This search finds the biaxial strain in the (100) plane that gives HfO2 (P4_2/nmc) a strain normal to the plane of -1.75 %, within 0.20 %. Each run is an SCAN+rVV10 calculation in VASP 6.6.1. No setting other than -2.4, -1.2, +1.2 and +2.4 % can be run.

At -2.4 %, the first run yields 2.05 %.

The current value is too high, and a crystal that is stretched in a plane usually gets thinner across it. This points to -1.2 % as the next setting. It gives 1.03 %.

Drawing a straight line through the last two points puts the target near +2.1 %. At +2.4 %, the nearest available setting, the value is -1.89 %.

The result lies close enough to -1.75 %, within the tolerance, and the search is complete.